### Magnetocrystalline anisotropy per volume of Mn3Ge (Cu3Au type) as a function of strain along [001] under uniaxial stress

For Mn3Ge (Cu3Au type), which strain along [001] under uniaxial stress gives a magnetocrystalline anisotropy per volume of 0.96 MJ/m³? Within 0.08 MJ/m³ is close enough. Calculations with PBEsol in GPAW will tell. The available settings are -3, -1.5, 0, +1.5 and +3 %. No others can be run.

We start at 0 %. The result is 0.00 MJ/m³. The result lies below the target, and one run gives no direction. So we also run at +3 %, which gives -0.72 MJ/m³. A straight line through the last two runs reaches the target at about −4.0 %. The nearest setting available is −3 %. It gives 0.93 MJ/m³. The result falls within the tolerance. No further runs are needed.